Which of 11 crystals of space group P4/nmm has a density of states near the Fermi level of 0.48 states/eV per atom, within 0.02 states/eV per atom? The density of states near the Fermi level is calculated with PBE in FLEUR, one candidate at a time. Geometries come from a prior relaxation with r2SCAN. Known for all candidates is the mean atomic mass, listed here:

| candidate | mean atomic mass (u) |
|---|---|
| CaBe2Ge2 | 40.7 |
| TaNb | 136.9 |
| NbAu | 144.9 |
| TiAg | 77.9 |
| TiAu | 122.4 |
| NbW | 138.4 |
| GaAu | 133.3 |
| NbAg | 100.4 |
| Be2CdGe2 | 55.1 |
| MgAu | 110.6 |
| ZrCuSi2 | 52.7 |

Earlier results for crystals of space group P4/nmm link mean atomic mass and density of states near the Fermi level: where the mean atomic mass is higher, the density of states near the Fermi level is mostly higher. This rule guides the search.

The first calculation, for NbAg, gives 0.80 states/eV per atom. That lies above the target. Choosing a lower mean atomic mass leads to TiAg, at 77.9 u, which gives 0.48 states/eV per atom. TiAg meets the target with 0.48 states/eV per atom, after two runs.